Searching films with (11-20) faces that contain titanium for a target density of states near the Fermi level

The goal is a density of states near the Fermi level of 1.38 states/eV per atom, within 0.04 states/eV per atom, among 13 films with (11-20) faces that contain titanium. Each candidate is calculated in turn, using r2SCAN in VASP.

For each candidate, the mean nearest-neighbour distance from earlier calculations is as follows.

| candidate | crystal structure | film | mean nearest-neighbour distance (Å) |
|---|---|---|---|
| TiTaCN(11-20) | R3m | 4.6 Å | 2.0907 |
| TiAlN2(11-20) | R-3m | 8.7 Å | 1.9923 |
| Ti2TaW3(11-20) | P3m1 | 4.5 Å | 2.5635 |
| Ti4CN3(11-20) | R-3m | 4.5 Å | 2.0593 |
| TiMoC2(11-20) | R-3m | 7.6 Å | 2.0856 |
| TiSe(11-20) | – | 8 Å, Se at the surface | 2.4981 |
| TiTaC(11-20) | P3m1 | 4.6 Å | 2.0476 |
| TiTaSi2(11-20) | R-3m | 5.4 Å | 2.4932 |
| TiAl2Co(11-20) | R3m | 8.5 Å | 2.3819 |
| ZrTi2(11-20) | P-6m2 | 4.7 Å | 2.7572 |
| Ti5Te2Se3(11-20) | – | 8 Å, Te at the surface | 2.5302 |
| Zr2Ti2C3N(11-20) | R-3m | 7.9 Å | 2.1356 |
| TiNbC2(11-20) | R-3m | 7.7 Å | 2.1175 |

Earlier results for films with (11-20) faces that contain titanium show that those with a larger mean nearest-neighbour distance mostly have a higher density of states near the Fermi level. This guides the choice of candidates.

1. We start with Zr2Ti2C3N(11-20), which gives 0.27 states/eV per atom.
2. Too low. Moving to a larger mean nearest-neighbour distance, we try ZrTi2(11-20) (2.7572 Å) and get 1.35 states/eV per atom.

With this result, the crystal that was looked for is found after two runs.